## VInTe3 (P3m1): biaxial strain in the (0001) plane required for a target maximum atomic spin moment

The biaxial strain in the (0001) plane is sought at which VInTe3 (P3m1) has a maximum atomic spin moment of 2.46 μB, within 0.01 μB, using calculations with LDA in CP2K. The geometries come from an earlier relaxation with PBE+D3(BJ). No settings other than -2, -1, 0, +1 and +2 % were accessible to the calculations.

At -2 %, the first run yields 2.43 μB. The value from the first run, made at an extreme setting, lies below the target. With the search thus confined to one side, 0 % follows and gives 2.48 μB.

Drawn through the last two runs, a straight line meets the target at about -0.8 %. The next run is at -1 %, the nearest setting, and gives 2.46 μB. This lies within the tolerance, and the search ends after three runs.